We look for the biaxial strain in the (001) plane that gives Li2AlGaO4 (Pc) a minimum direct gap of 3.96 eV, to within 0.01 eV, using PBEsol in Quantum ESPRESSO 7.5. We can run the calculations only at 0, +1, +2 and +3 %.

The run at 0 % gives 4.05 eV.

The value from the first run, at an end of the range, is too high. The search therefore continues on the remaining side with +2 %, and the result is 3.96 eV.

That is within the tolerance. The search takes two runs in total.